Goal: among 13 crystals of three elements, find one with a minimum optical phonon frequency of 127 cm⁻¹ (tolerance 8 cm⁻¹). Each candidate is calculated separately in GPAW 26.7.0 at the revPBE level. Each candidate already has a calculated mean nearest-neighbour distance. These are:

| candidate | structure | mean nearest-neighbour distance (Å) |
|---|---|---|
| TiNiSi | half-Heusler | 2.4273 |
| Al2AsP | P-4m2 | 2.4323 |
| ZrNiSn | half-Heusler | 2.6730 |
| NbNiSi | half-Heusler | 2.4646 |
| HfNiSn | half-Heusler | 2.6632 |
| GaAlN2 | P3m1 | 1.9418 |
| LiInTe2 | P-4m2 | 2.8195 |
| NaNbS2 | P6_3/mmc | 2.6045 |
| CaGa2P2 | P6_3/mmc | 2.5748 |
| InAlSb2 | P-4m2 | 2.7631 |
| In2AsP | P-4m2 | 2.6286 |
| GaInAs2 | P-4m2 | 2.5752 |
| Mg4GeSn | P4/mmm | 2.8605 |

For crystals of three elements, earlier results link a larger mean nearest-neighbour distance with a lower minimum optical phonon frequency in most cases. Candidates are picked with this in mind.

The first calculation, for LiInTe2, gives 47 cm⁻¹. The result lies below the target. The next candidate therefore has a smaller mean nearest-neighbour distance: NaNbS2, at 2.6045 Å, which gives 48 cm⁻¹. The result is below target. Next comes Al2AsP, whose mean nearest-neighbour distance is smaller at 2.4323 Å, and it gives 123 cm⁻¹. Match found. The search ends with this crystal.